## Finding the thickness of a film with (001) faces that gives Fe (bcc) a wanted mean nearest-neighbour distance

The task: find the thickness of a film with (001) faces at which Fe (bcc) has a mean nearest-neighbour distance of 2.4759 Å, to within 0.0005 Å. Each run is an MEAM calculation in LAMMPS. The choice is limited to 5.7, 9.9, 14.2 and 18.4 Å, the only settings at which runs can be made.

We start at 9.9 Å and get 2.4732 Å.

The result lies below the target. A second run at 14.2 Å shows which way to go: it gives 2.4745 Å.

Right direction, but not far enough. The next run, at 18.4 Å, gives 2.4758 Å.

The result is within the tolerance, so no more runs are needed. The search took three runs.